Which of 14 crystals of three elements has a minimum direct gap of 3.31 eV, within 0.20 eV? Candidates are calculated one by one with PBE in GPAW with local orbitals. Before this step, each structure was relaxed with r2SCAN. Mean atomic mass is already known for all candidates:

```
candidate	structure	mean atomic mass (u)
BAsO4	I-4	25
MgZn2Se3	Imm2	65
NaIO4	I4_1/a	36
CaCd2P2	P-3m1	65
CuSbSe2	Pnma	86
CdHgS2	Pmn2_1	94
Si2GeO6	C222	25
RbMnBi	P4/nmm	116
Ba2PCl	R-3m	85
Na2HgI4	I-4	108
Mg4TeSe3	P-43m	58
SnPb3Te4	P4/mmm	156
TiSi2O6	C222	22
Si2SnO6	C222	30
```

Earlier results for crystals of three elements show that a higher mean atomic mass mostly comes with a smaller minimum direct gap. This guides the choice of candidate.

The first crystal calculated is SnPb3Te4, with a minimum direct gap of 0.46 eV.

This lies below the target. A crystal with a lower mean atomic mass is tried next: CuSbSe2, at 86 u. The result is 0.55 eV.

Result too low. Next candidate TiSi2O6, mean atomic mass 22 u, lower than before. Result 4.10 eV.

A straight line through the last two results puts the target at a mean atomic mass of about 36 u. Closest remaining: NaIO4 (36 u), giving 2.34 eV.

The last two points, joined by a straight line, reach the target at mean atomic mass ≈ 28 u. Next Si2SnO6 (30 u): 3.38 eV.

The result is close enough to 3.31 eV, so this crystal is the one. Search finished.